I have 13 crystals that contain hydrogen to choose from and want one with a density of 3.4 g/cm³, within 0.5 g/cm³. The density is calculated with PBE in the unnamed code, candidate by candidate.

As a guide, here is the known mean atomic mass of each candidate.

| candidate | mean atomic mass (u) |
|---|---|
| OsH (WC type) | 95.62 |
| Hf5H2 (P6_3/mmc) | 127.78 |
| Ga3H (Fm-3m) | 52.54 |
| CsH3 (I4/mmm) | 33.98 |
| AlB2H2 (Cmmm) | 10.12 |
| PtH5 (P6/mmm) | 33.35 |
| Na3H (P6/mmm) | 17.49 |
| Mo3H (P6mm) | 72.21 |
| BH8N (Pma2) | 3.29 |
| Ca8H (I-4m2) | 35.74 |
| Nb2H3 (P-3m1) | 37.77 |
| CdH (R-3m) | 56.71 |
| MgH6 (P-6m2) | 4.34 |

Earlier results on crystals that contain hydrogen link a higher mean atomic mass to a higher density in most cases, and I rely on that when picking candidates.

1. My first calculation is for Hf5H2, and it gives 12.5 g/cm³.
2. Since the value is too high, I choose a crystal with a lower mean atomic mass, namely CdH at 56.71 u. Its result is 6.8 g/cm³.
3. The linear estimate from the last two results is a mean atomic mass of about 14.32 u. Among the remaining crystals, Na3H with 17.49 u is nearest, and its result is 1.0 g/cm³.
4. Fitting a straight line through the two latest results, I estimate a mean atomic mass of about 33.72 u. No remaining crystal is closer than CsH3, with 33.98 u, which gives 3.1 g/cm³.

That matches the target of 3.4 g/cm³, and I stop after four runs.